Candidates come from a set of 12 crystals of space group Cm that contain lead, and PET-OMat-S calculations in UPET 0.3.1 give the shear modulus of each in turn until one reaches 29.52 GPa, within 1.00 GPa.

Earlier calculations give the mean nearest-neighbour distance of each candidate, as listed below.

```json
[
  {"candidate": "Ge2PbTe2Se", "mean nearest-neighbour distance (Å)": 2.77},
  {"candidate": "Si4Ge4SnPbC2", "mean nearest-neighbour distance (Å)": 2.24},
  {"candidate": "SiSnPb", "mean nearest-neighbour distance (Å)": 2.58},
  {"candidate": "Ba3SrPb4", "mean nearest-neighbour distance (Å)": 3.41},
  {"candidate": "Zn2Pb3Se2S3", "mean nearest-neighbour distance (Å)": 2.51},
  {"candidate": "CdAg2PbTeS3", "mean nearest-neighbour distance (Å)": 2.59},
  {"candidate": "Si4Ge5Pb", "mean nearest-neighbour distance (Å)": 2.45},
  {"candidate": "GePb3C2", "mean nearest-neighbour distance (Å)": 2.41},
  {"candidate": "Mg3Sn2PbSe3S3", "mean nearest-neighbour distance (Å)": 2.76},
  {"candidate": "MgZnPb2Te4", "mean nearest-neighbour distance (Å)": 2.83},
  {"candidate": "Si4GeSnPbC5", "mean nearest-neighbour distance (Å)": 1.99},
  {"candidate": "Si3Ge5Pb2", "mean nearest-neighbour distance (Å)": 2.49}
]
```

For crystals of space group Cm that contain lead, earlier results indicate that the mean nearest-neighbour distance and the shear modulus mostly move in opposite directions. The search therefore picks candidates by their mean nearest-neighbour distance.

The first candidate is Si4GeSnPbC5, with a shear modulus of 96.09 GPa. To bring the result down toward the target, we choose a larger mean nearest-neighbour distance: MgZnPb2Te4 with 2.83 Å, giving 12.54 GPa. We next calculate CdAg2PbTeS3, whose mean nearest-neighbour distance of 2.59 Å lies nearest to the estimate of about 2.66 Å from a straight line through the last two results. It gives 12.25 GPa. With CdAg2PbTeS3, the result moves the wrong way despite the rule of thumb. Other factors besides the mean nearest-neighbour distance matter, and the search goes on. Since the value is too low, the next choice is GePb3C2, with a smaller mean nearest-neighbour distance of 2.41 Å. The calculation returns 29.80 GPa. With this result, the crystal matches the target, and the search finishes.